## Target in-plane stress for Ba2AgSb (Heusler), varying the biaxial strain in the (110) plane

For Ba2AgSb (Heusler), the biaxial strain in the (110) plane is varied until the in-plane stress is 0.42 GPa within 0.05 GPa. Each run is a PBE calculation in VASP. Calculations are available at -1, -0.5, +0.5 and +1 % and at no other settings.

The first run, at +0.5 %, gives 0.28 GPa.
Current result too low, and more stretching needs more tensile stress, so the search moves to +1 %. Result: 0.54 GPa.
No available setting gives 0.42 GPa within the tolerance. Between the neighbours +0.5 % and +1 % it would be reached at about +0.77 %, judging by a straight line through their results. Closest run: +1 %, 0.54 GPa.